Which of 15 crystals that contain magnesium has a volume per atom of 26.907 Å³, within 0.600 Å³? To find out, we run vdW-DF calculations in SIESTA 5.4.2, one candidate per run.

For every candidate, we already know the mean atomic mass, listed here:

| candidate | mean atomic mass (u) |
|---|---|
| MgAl2O4 (Imma) | 20.32 |
| Li2Mg (cubic Laves) | 12.73 |
| MgSi2GeN4 (I-4) | 26.14 |
| MgZn2 (cubic Laves) | 51.69 |
| MgH2 (Pbcn) | 8.77 |
| LiMg (CsCl type) | 15.62 |
| LaMg3 (Fm-3m) | 52.96 |
| LiMg (P4/mmm) | 15.62 |
| MgH2 (rutile) | 8.77 |
| Mg6ZnCdO8 (C2/m) | 28.23 |
| MgH2 (fluorite) | 8.77 |
| MgZrSeC (P3m1) | 51.63 |
| MgSe (rock salt) | 51.64 |
| Mg2Si (antifluorite) | 25.56 |
| YMg3 (Fm-3m) | 40.46 |

Earlier results for crystals that contain magnesium show that those with a higher mean atomic mass mostly have a larger volume per atom, so we use that to choose. Starting with LiMg (CsCl type), we get a volume per atom of 20.601 Å³. Below the target. Next is Mg6ZnCdO8, whose mean atomic mass is higher at 28.23 u, giving 10.632 Å³. Here the rule of thumb fails, since Mg6ZnCdO8 ends up further from the target, so something besides the mean atomic mass plays a part. To raise the result, a candidate with a higher mean atomic mass is selected, namely LaMg3 (52.96 u). It yields 27.082 Å³. So the search is over, since this crystal is the one being looked for.